Question: at which pressure does the change in volume per atom of Ti4Al2CN (P-3m1) reach -2.99 %, within 0.20 %? Calculations with PBEsol in VASP answer it. Runs are possible only at 2.5, 5, 7.5 and 10 GPa.

Starting at 2.5 GPa, the calculation returns -1.57 %. The opening run takes an extreme setting. Its value comes out too high, so only the settings on one side stay in play. Next is 7.5 GPa, which gives -4.36 %.

A linear estimate places the target at about 5.0 GPa. Since 5 GPa is the nearest available setting, the next run uses it and gives -3.02 %. This lies within the tolerance, so the search ends after three runs.